We determine at what pressure the density of CuAgSe (Cmcm) comes to 9.244 g/cm³ within a tolerance of 0.100 g/cm³. The calculations are carried out with PBEsol in GPAW. Runs are available at 0, 10, 15 and 20 GPa and at no other setting.

Starting at 0 GPa, we obtain 7.205 g/cm³. As the current result is too low and pressure raises the density, the search continues on the side this indicates, with 15 GPa. That run gives 9.568 g/cm³. The target lies between the results at 0 GPa and 15 GPa, so the next run is made at 10 GPa, between these two settings. It gives 9.228 g/cm³. The result therefore agrees with the target of 9.244 g/cm³ within the tolerance, and no further runs are needed.